The question is which of 12 crystals of three elements has a minimum direct gap of 2.30 eV, within 0.10 eV. To answer it, the minimum direct gap is calculated with B1WC in VASP, one candidate after the other. The crystal structures had been relaxed with r2SCAN before these calculations.

The known values of the mean atomic mass for all candidates are as follows.

| candidate | structure | mean atomic mass (u) |
|---|---|---|
| GaIn3N4 | P3m1 | 58.78 |
| TaGaO4 | C2/m | 52.44 |
| MgAs2O6 | P-42_1m | 30.02 |
| Ca2AuP | Heusler | 77.03 |
| BaMg2Sb2 | I4/mmm | 85.89 |
| MgSiAs2 | I-42d | 50.56 |
| Al3GaFe2 | C2 | 43.73 |
| CaHF | P4/nmm | 20.03 |
| Al3GaOs2 | C2 | 88.52 |
| TiSnS4 | I-4 | 49.14 |
| Mg6Te5Se | C2/m | 71.90 |
| YCuO2 | R-3m | 46.11 |

The choice here is guided by earlier results for crystals of three elements: a higher mean atomic mass mostly comes with a smaller minimum direct gap.

First in line is MgSiAs2, with a calculated value of 1.90 eV. Since the value is too low, we turn to YCuO2, with a lower mean atomic mass of 46.11 u. The result is 4.09 eV. Next comes TiSnS4, whose mean atomic mass of 49.14 u is closest to the linear estimate of 49.75 u. Its result is 2.28 eV. With this result, the search has found its crystal after three runs.